Which share of Sb replaced by As gives Al5InSb6 (Pm) a Poisson's ratio of 0.271, within 0.001? Calculations with PET-MAD-S 1.6 in UPET 0.3.1 will tell us. Before guessing, remember that the setting can only be 16.7, 66.7, 83.3 and 100 %, because those are the runs we are able to do.

Our first run is at 100 %, and it returns 0.264.

Because the first run used an extreme setting and undershot, every remaining candidate lies on the same side. Next up is 83.3 %, and it comes out at 0.265.

Right direction, but not far enough yet. Next is 66.7 %, further along, with 0.271.

That is within the tolerance, so we stop.